We are given 14 crystals of space group Pm that contain phosphorus and wish to find one whose mean nearest-neighbour distance lies within 0.0300 Å of 2.2240 Å. The mean nearest-neighbour distance is computed for a single candidate at a time, with PBEsol in GPAW.

For every candidate the mean atomic mass is known beforehand, as listed here.

```
candidate       mean atomic mass (u)
Na2PNO6                         18.7
MnCo4W3P4                       80.5
Ta3Ru3P2                       113.5
In2AsP                          83.9
Al3InP4                         40.0
K2PNO6                          21.9
Be2Si2AsP3                      30.3
Ru3W3P2                        114.6
Ru3Mo3P2                        81.6
Na6Mn2AsPC2O14                  23.1
Co4W4B2AsP                      91.6
Ta2NbPN2                        85.6
Al3InAs3P                       56.4
Al2In2SbP3                      62.3
```

In earlier results for crystals of space group Pm that contain phosphorus, those with a higher mean atomic mass have mostly had a larger mean nearest-neighbour distance, so we choose candidates with this in mind.

The search opens with Ru3W3P2, which gives 2.4325 Å.

Since the value is too high, we choose Ta2NbPN2, with a lower mean atomic mass of 85.6 u, and obtain 2.1389 Å.

Drawing a straight line through the two most recent results, we expect the target near a mean atomic mass of 94.0 u. The closest remaining candidate is Co4W4B2AsP, at 91.6 u, which yields 2.2340 Å.

With this result we have found the crystal sought, and the search ends.